At what share of S replaced by Te does the Debye temperature of PbS (rock salt) come to 235 K, within 3 K? Calculations with PBEsol in SIESTA 5.4.2 answer this. Results are available solely for 0, 25, 50, 75 and 100 %.

The first run, at 50 %, gives 201 K. This is too low, and the direction is not yet known, so a second run is made at 25 %, giving 219 K. A linear estimate places the target at about 3 %. The run at the nearest setting, 0 %, yields 236 K. This meets the target within the tolerance and concludes the search.